The task is to find, among 12 crystals of space group C2/m, the one with a minimum direct gap of 2.29 eV within 0.10 eV. Calculations with LDA in GPAW treat the candidates one by one. A separate method, PBE, supplies the relaxed crystal structures used here.

The table below gives the known mean atomic mass for all candidates.

```
candidate   mean atomic mass (u)
Sc5In2N7                    39.5
Ge4Te2SeS                   82.1
LaLuTl2S4                  106.4
Ti3SiO8                     25.0
Na2LiCo3O6                  27.1
Rb2LaLuS4                   76.6
Na2LaLuS4                   61.0
TaPb2BiS6                   99.7
AlGaO3                      28.9
Li2AlGaO4                   21.8
Si3GeO8                     23.7
Sn3Pb4Te7                  148.4
```

For crystals of space group C2/m, earlier results link a higher mean atomic mass to a smaller minimum direct gap in most cases. The choice of the next candidate follows this trend.

Starting with Ge4Te2SeS, the search obtains 0.27 eV. That is too low, so the next candidate has a lower mean atomic mass: Li2AlGaO4, with a mean atomic mass of 21.8 u. It gives 4.65 eV. The last two results, joined by a straight line, point to a mean atomic mass of about 54.3 u. Na2LaLuS4 (61.0 u) lies nearest and gives 2.34 eV. This crystal meets the target of 2.29 eV, so no further candidate follows.